This memo describes a search for the biaxial strain in the (100) plane at which TaNbO5 (P2/m) has a band gap of 2.21 eV, with a tolerance of 0.01 eV. The calculations use r2SCAN in VASP 6.6.1. Calculations are available only at the following settings: -1, -0.5, 0, +0.5 and +1 %.

The first run, at 0 %, gives 2.24 eV.
With the value too high and only one run available, the correct direction is unknown. A run at +1 % gives 2.18 eV.
A straight line through the last two runs reaches the target at about +0.50 %. The nearest available setting is +0.5 %, which gives 2.22 eV.
This satisfies the tolerance, and the search is concluded.